### Finding a given mean nearest-neighbour distance among crystals of space group Pmm2

The task is to find, among 13 crystals of space group Pmm2, one with a mean nearest-neighbour distance of 2.6191 Å, within 0.0200 Å. Candidates are calculated one by one with PBEsol in VASP.

For guidance, here is the known mean atomic mass of each candidate:

| candidate | mean atomic mass (u) |
|---|---|
| AlGa3P3N | 43 |
| Si3GeC4 | 26 |
| Fe3CoNi5Pt3 | 92 |
| KLuHf2O6 | 67 |
| KLiTa2O6 | 50 |
| Ta3Nb3Ga2 | 120 |
| Au12Sn3Sb | 178 |
| Ca3ZnO4 | 31 |
| AlBiAsP | 85 |
| ZrHf3CN3 | 85 |
| ZrV2MoSi4 | 50 |
| TiTaCo5Ru | 78 |
| AlIn5As4N2 | 77 |

We rely on a trend seen in crystals of space group Pmm2. There, the mean nearest-neighbour distance is mostly larger when the mean atomic mass is higher. The trend applies only to crystals of space group Pmm2. We start with AlBiAsP, which gives 2.4988 Å. The result is below the target, so we pick a crystal with a higher mean atomic mass. This is Fe3CoNi5Pt3, with 92 u. It yields 2.5540 Å. The value falls short. A higher mean atomic mass should help, so Ta3Nb3Ga2 (120 u) is next. It gives 2.6107 Å. Its result meets the target of 2.6191 Å. This crystal is the answer.